Here we search for the pressure at which the mean nearest-neighbour distance of AlInCdTe4 (I-4) equals 2.651 Å to within 0.002 Å, using PBEsol in VASP. The workflow supports runs at 0, 1, 2 and 3 GPa and at no other settings.

The first run, at 0 GPa, gives 2.689 Å. So far the result is too high. We know that pressure usually brings the atoms closer together, and that points the search toward 2 GPa. The run with 2 GPa gave 2.663 Å. A linear estimate based on the last two runs gives about 2.9 GPa. The closest available choice is 3 GPa, which yields 2.652 Å. We have our answer: 3 GPa, with a result of 2.652 Å. That took three runs.